This section describes a search for the biaxial strain in the (010) plane at which the calculated band gap of ZnBeTeSe (Pmm2) equals 1.26 eV within 0.02 eV. All runs used PBEsol as implemented in GPAW. Prior to these calculations, the geometries were optimised with r2SCAN. Runs are available at -3, -2, -1 and 0 % and at no other settings.

At 0 %, the calculated value is 1.46 eV. Since the first run was made at an extreme setting and the value obtained was too high, the remaining settings all lie on one side. Of these, -1 % is the next, and it gives 1.38 eV. The previous step fell short of the target while moving the right way. The next setting, -3 %, gives 1.12 eV. The last two values, joined by a straight line, point to about -1.9 %. Since -2 % is the closest available setting, it was used next and gives 1.27 eV. This meets the target within the tolerance, and the search is therefore complete.